Our target is a band gap of 0.760 eV for WMoSeS3 (P3m1), within 0.009 eV. We vary the pressure and calculate each setting with PBE+D3(BJ) in VASP. At present the workflow accepts just the settings 0, 1, 2 and 3 GPa.

Our first run uses 1 GPa and returns 0.687 eV. We are below the target, but one result cannot show the direction. A second run at 2 GPa gives 0.630 eV. Drawing a straight line through the last two results, we expect the target at about -0.3 GPa. The closest setting we can use is 0 GPa, which gives 0.757 eV. This lies within the tolerance, and the search closes after three runs.